The aim is to find, among 9 crystals that contain chromium, one with an effective hole mass of 0.902 mₑ, within 0.080 mₑ. Candidates are calculated one after the other with r2SCAN+rVV10 in VASP.

The table lists the band gap of every candidate, taken from earlier calculations.

```
candidate	structure	band gap (eV)
Cr2SCl2O	Pmm2	0.955
CrCl3	R-3	2.352
CrHg2O4	C2/c	0.808
CrClO	Pmmn	1.450
CrWO6	Amm2	1.203
CrMoO6	Amm2	1.618
CrCoS2Br2	P2_1/m	0.434
CrSiS3	R-3	1.209
CrSb2F12	P-1	0.531
```

Previous results on crystals that contain chromium indicate that the effective hole mass is mostly larger when the band gap is larger. This trend directs the search.

First, CrSiS3 is calculated. Result: 3.457 mₑ.

The value is too high. The candidate CrSb2F12 has a smaller band gap, 0.531 eV, and its result is 2.556 mₑ.

Since the value is above the target, the search moves to a smaller band gap. CrCoS2Br2, at 0.434 eV, yields 0.885 mₑ.

This crystal is the one sought, and the search stops after three runs.